Among 10 films that contain lithium, one with an ionisation energy within 0.1 eV of 5.2 eV is sought. Calculations with HSE06@PBE in GPAW are run for one candidate at a time. Before these calculations, the crystal structures had been relaxed with PBEsol. The table below lists the band gap of each candidate, taken from earlier calculations.

| candidate | crystal structure | film | band gap (eV) |
|---|---|---|---|
| Li5BrCl4(010) | Immm | 7.7 Å | 5.89 |
| NaLiY2Se4(010) | C2/m | 10.1 Å | 2.46 |
| LiC(010) | Immm | 21.7 Å | 3.99 |
| Li3AlGa2O6(010) | C2/m | 13.0 Å | 4.43 |
| LiAlS2(11-20) | P3m1 | 11.3 Å | 3.50 |
| NaLiS2(010) | C2/m | 4.6 Å | 2.97 |
| Na2LiN3O6(010) | Imm2 | 15.4 Å | 4.12 |
| NaLiCl2(11-20) | R-3m | 5.6 Å | 5.61 |
| Li2O(111) | antifluorite | 15.9 Å | 4.33 |
| LiInO2(100) | I4_1/amd | 8.7 Å | 3.28 |

Within films that contain lithium, earlier results point to a higher ionisation energy for those with a larger band gap, in most cases. This serves as a guide in the search. For LiC(010), the first candidate, the result is 7.2 eV. That is too high, so a crystal with a smaller band gap comes next: NaLiY2Se4(010), with 2.46 eV. It gives 5.2 eV. That makes it the crystal sought, and the search stops after two runs.